### Which of the crystals that contain strontium has the longitudinal speed of sound we are after?

Here the goal is a longitudinal speed of sound of 4.59 km/s, to within 0.05 km/s, and the candidates are 8 crystals that contain strontium. Using optB88-vdW in SIESTA, we calculate them one at a time. Previous calculations provide a starting point: the volume per atom of each candidate, shown here.

| candidate | volume per atom (Å³) |
|---|---|
| SrTaO3 (cubic perovskite) | 13.292 |
| Sr3SnO (Pm-3m) | 27.219 |
| SrPbF4 (R-3m) | 16.758 |
| SrF2 (fluorite) | 16.532 |
| K2SrSb2O7 (I4/mmm) | 14.943 |
| BaSrF4 (R-3m) | 17.865 |
| Sr2NF (R-3m) | 18.899 |
| SrZnO2 (P4/mmm) | 14.171 |

The choice is guided by a pattern seen earlier in crystals that contain strontium. Those whose volume per atom is larger mostly have a lower longitudinal speed of sound. The first candidate is K2SrSb2O7, with a longitudinal speed of sound of 5.69 km/s. That is too high, so the next pick has a larger volume per atom: BaSrF4, at 17.865 Å³. It gives 5.01 km/s. A straight line through the last two results puts the target at a volume per atom of about 19.670 Å³. Of the crystals left, Sr2NF comes closest, at 18.899 Å³, and it gives 5.06 km/s. With Sr2NF, the value moved away from the target rather than toward it. The volume per atom is a guide, not the whole answer, so we carry on. The next candidate, Sr3SnO, has a larger volume per atom of 27.219 Å³ and gives 4.59 km/s. That matches the target of 4.59 km/s, so this crystal is the one the search was after.